# Locating a required band gap among crystals that contain selenium

From a set of 10 crystals that contain selenium, a crystal with a band gap of 2.55 eV, within 0.10 eV, is to be found. For this, B3LYP calculations in the unnamed code are carried out on one candidate after another. The geometries were not optimized with the present method. They had been relaxed with r2SCAN in advance. The following table lists the candidates with their previously known mean atomic mass.

| candidate | structure | mean atomic mass (u) |
|---|---|---|
| Mg3Cd2Te3Se2 | Cm | 84 |
| BaWSe4 | I4_1/a | 106 |
| Zn3Cd2Te3Se2 | Cm | 96 |
| LiGaSeS | I2_12_12_1 | 47 |
| CdCu2SiSeS3 | Cm | 55 |
| LiGaSe2 | I-42d | 59 |
| Cd2Hg2Te3Se | R3m | 136 |
| CdCu2SiTe3Se | Cm | 91 |
| Cu2HgSnSe4 | I-42m | 95 |
| Cd2Pb3Te3Se2 | Cm | 139 |

The choice of the next candidate is guided by earlier results for crystals that contain selenium, in which a higher mean atomic mass is mostly accompanied by a smaller band gap. Beginning with BaWSe4, the calculation yields a band gap of 2.04 eV. Since the value falls short of the target, the next candidate should have a lower mean atomic mass. The calculation for CdCu2SiTe3Se, whose mean atomic mass is 91 u, gives 1.51 eV. With CdCu2SiTe3Se, the search moved away from the target rather than toward it, in contradiction to the rule of thumb. Evidently more than the mean atomic mass is involved. The search is carried on from here. Because the result lies below the target, the choice falls on a crystal with a lower mean atomic mass, namely LiGaSe2 (59 u). The calculated value is 3.46 eV. From the last two results, a straight line gives a mean atomic mass of about 74 u as the estimate for the target. The candidate closest to it among those remaining is Mg3Cd2Te3Se2 (84 u), for which the calculation gives 2.54 eV. The crystal thus meets the target of 2.55 eV, and the search concludes.